This page records a search among 14 crystals of space group Pm for a volume per atom of 12.52 Å³, with a tolerance of 0.70 Å³. Each candidate is calculated in turn with PET-MAD-S 1.6+D3(BJ) in UPET. The mean atomic mass of all candidates is already available, as shown in the following table.

| candidate | mean atomic mass (u) |
|---|---|
| Al5GaAs6 | 55 |
| YAlGa2N4 | 39 |
| Al5GaP6 | 33 |
| Bi3SbTe3Se3 | 137 |
| Cd3HgSe2S2 | 95 |
| K2TaNbO6 | 45 |
| Al4AsP3 | 34 |
| Al5GaSb6 | 78 |
| W2SeS3 | 90 |
| Bi4Sb4Te5Se6S | 123 |
| YScAl4N6 | 27 |
| Mo4TeSeS6 | 65 |
| In2SeS | 85 |
| In4Te2SeS | 103 |

Earlier results for crystals of space group Pm show that those with a higher mean atomic mass mostly have a larger volume per atom, which guides the choice.

For Bi4Sb4Te5Se6S, the first candidate, the calculated volume per atom is 30.13 Å³. This is above the target, so we move to a crystal with a lower mean atomic mass, namely YAlGa2N4 (39 u), which gives 12.54 Å³. That matches the target of 12.52 Å³, and the search stops after two runs.